# Finding the share of Sr replaced by Ba that gives Sr3CdFe2O6 (C2/m) a chosen density

At which share of Sr replaced by Ba does the density of Sr3CdFe2O6 (C2/m) reach 5.626 g/cm³, within 0.030 g/cm³? We answer this with SevenNet-l3i5 calculations in SevenNet 0.13.0. The calculations cover only the settings 0, 33.3, 66.7 and 100 %.

The first run, at 0 %, gives 5.443 g/cm³. The search begins at one end of the available settings. The result lies below the target, which points the search inward. The run with 66.7 % follows and gives 5.829 g/cm³. The last two runs, joined by a straight line, point to roughly 32 %. We choose 33.3 %, the nearest available setting, and find 5.638 g/cm³. This lies within the tolerance, and the search ends after three runs.